Which biaxial strain in the (001) plane gives MnFeNi6 (Fm-3m) the wanted mean nearest-neighbour distance

The task is to find the biaxial strain in the (001) plane that brings the mean nearest-neighbour distance of MnFeNi6 (Fm-3m) to 2.4204 Å within 0.0030 Å. I use PBEsol in VASP for each run. I can only carry out calculations at -2.25, -1.5, -0.75 and 0 % and at no other setting.

I start at 0 %, which gives 2.4752 Å. The result is too high. I know that stretching a crystal usually moves its atoms apart, so the next setting is −1.5 %. It gives 2.4381 Å. A linear estimate from the last two runs puts the target at about −2.22 %. I use the nearest setting, −2.25 %, and obtain 2.4195 Å. I am now within the tolerance of the target and stop after three runs.